# Crystals of three elements screened for a target elastic constant C12

Which of the 9 crystals of three elements reaches an elastic constant C12 of 110.0 GPa, within 7.0 GPa? The candidates are calculated in turn with PET-OMat-S, using UPET.

For each candidate, the volume per atom has already been calculated. These values are collected in the following table.

| candidate | structure | volume per atom (Å³) |
|---|---|---|
| TiAlC2 | R-3m | 10.015 |
| NiPtSi | I-4m2 | 14.143 |
| TiTaAl10 | P312 | 16.268 |
| Mg3Fe3As4 | P-43m | 18.521 |
| NbMo3N4 | P-6m2 | 10.303 |
| Ti2NiRu | P4/mmm | 14.115 |
| Zr2WN3 | P-3m1 | 11.422 |
| RuWO4 | P-42_1m | 11.314 |
| Al2TeC | R3m | 19.438 |

Among crystals of three elements, a larger volume per atom has mostly been found together with a lower elastic constant C12 in earlier results. The search makes use of this.

1. Starting with Al2TeC, the elastic constant C12 is found to be 30.2 GPa.
2. Too low. We move to a smaller volume per atom and take TiTaAl10, whose volume per atom is 16.268 Å³. The result is 62.2 GPa.
3. The last two results indicate, by a linear estimate, a volume per atom of roughly 11.533 Å³. Among those left, Zr2WN3 with 11.422 Å³ is nearest, and its result is 214.7 GPa.
4. According to a straight line through the last two points, the target lies at a volume per atom of about 14.749 Å³. The remaining candidate closest to this is NiPtSi (14.143 Å³), giving 134.5 GPa.

The search is therefore concluded without a crystal that meets the target of 110.0 GPa. On the evidence collected and by the search rule, the volume per atom of the wanted crystal should lie between 14.143 Å³ and 16.268 Å³. No candidate that has not yet been computed lies in this range. Of the crystals examined, NiPtSi came closest, with 134.5 GPa.